Using VASP 6.6.1 with PBE+D3(BJ), we looked for the strain along [1-100] under uniaxial stress at which VSnS4 (P-3m1) attains a volume per atom of 19.65 Å³, accepting results within 0.01 Å³. Runs are available at -0.5, 0, +0.5 and +1 % and at no other settings.

Our first calculation was done at 0 %. It yields 19.61 Å³.

The value so far is too low. Since stretching a crystal usually gives it more volume, the next run moved to +0.5 %, which gave 19.65 Å³.

This is within the tolerance of the target value, so the search ends here after two runs.